Which of these 10 crystals of space group P31m reaches a band gap of 0.661 eV (within 0.050 eV)? We check one candidate after another with r2SCAN calculations in VASP. We relaxed the structures with LDA first and then ran the calculations on them. The mean atomic mass is already known for every candidate, as listed below.

| candidate | mean atomic mass (u) |
|---|---|
| Sc2AlIn3N6 | 45.4 |
| Cd2Hg3PbSe3S3 | 113.9 |
| GaIn5N6 | 60.7 |
| Hf3Ti2SiC6 | 60.9 |
| Al5InSb6 | 81.7 |
| ScIn5N6 | 58.6 |
| CdHg3Pb2Se3S3 | 121.8 |
| AlGa2In3N6 | 49.6 |
| Hf3TiSi2C6 | 59.3 |
| AlIn3B2N6 | 39.8 |

The choice is guided by a trend seen in earlier results for crystals of space group P31m: the ones with a higher mean atomic mass mostly have a smaller band gap.

We start with Al5InSb6, which gives 1.242 eV. Too high, so the next candidate should have a higher mean atomic mass. We take Cd2Hg3PbSe3S3 (113.9 u) and get 0.659 eV. So this crystal matches within the tolerance, and the search stops here.